This search goes through 15 crystals that contain magnesium, one at a time, until one shows a bulk modulus of 99 GPa within 5 GPa. Method: SevenNet-l3i5 in SevenNet. Mean nearest-neighbour distance of each candidate, from earlier calculations:

<table>
<tr><th>candidate</th><th>structure</th><th>mean nearest-neighbour distance (Å)</th></tr>
<tr><td>Mg4AsBr5</td><td>P-62m</td><td>2.62</td></tr>
<tr><td>Mg2Pt</td><td>P6_222</td><td>2.74</td></tr>
<tr><td>Mg3ZnSe3S</td><td>P4/mmm</td><td>2.70</td></tr>
<tr><td>Li4Mg2GaAu</td><td>R3m</td><td>2.80</td></tr>
<tr><td>LiMg</td><td>CsCl type</td><td>2.97</td></tr>
<tr><td>MgZnIn4O8</td><td>F-43m</td><td>2.10</td></tr>
<tr><td>Mg2InN</td><td>R-3m</td><td>2.44</td></tr>
<tr><td>MgZnHg2Te4</td><td>I-4</td><td>2.75</td></tr>
<tr><td>Mg2TiGeO6</td><td>C2/m</td><td>1.96</td></tr>
<tr><td>MgPbSb4O12</td><td>P-31m</td><td>2.06</td></tr>
<tr><td>MgHgS2</td><td>P-4m2</td><td>2.51</td></tr>
<tr><td>MgTeH2O5</td><td>C2/c</td><td>1.57</td></tr>
<tr><td>MgZnO2</td><td>R3m</td><td>2.00</td></tr>
<tr><td>MgZnGe4O10</td><td>Amm2</td><td>1.88</td></tr>
<tr><td>MgZnF4</td><td>Cmmm</td><td>2.02</td></tr>
</table>

The choice follows earlier results for crystals that contain magnesium: those with a larger mean nearest-neighbour distance mostly have a lower bulk modulus.

The first candidate is MgHgS2. Its bulk modulus comes out as 46 GPa. To raise the result, the next crystal has a smaller mean nearest-neighbour distance: MgZnF4, at 2.02 Å. Its calculation gives 94 GPa. This is the crystal sought, and the search ends.